I ask which of 9 crystals of space group P3m1 has a minimum direct gap of 0.483 eV, within 0.070 eV, and calculate the minimum direct gap for one candidate at a time with LDA in GPAW. The mean atomic mass of each candidate is already known and is listed below.

```
candidate   mean atomic mass (u)
Si5GeC6                       24
Al4SeS3                       35
MgZnCd2Te4                   103
Mg2Zn2SeS3                    44
SrAlSiH                       36
AlIn2As3                      80
ZrHfTiO6                      46
InBN2                         38
Al3In3As5P                    69
```

I choose candidates with the help of earlier results for crystals of space group P3m1: in these, the mean atomic mass and the minimum direct gap mostly move in opposite directions, so a higher mean atomic mass points to a smaller minimum direct gap. Beginning with Al4SeS3, I get 2.233 eV. Too high. I therefore pick AlIn2As3, whose mean atomic mass is higher at 80 u, and obtain 0.219 eV. From the last two results, a straight line points to a mean atomic mass of about 74 u. I take Al3In3As5P, whose mean atomic mass of 69 u is the closest remaining, and get 0.477 eV. With this result the crystal matches the target, and I stop.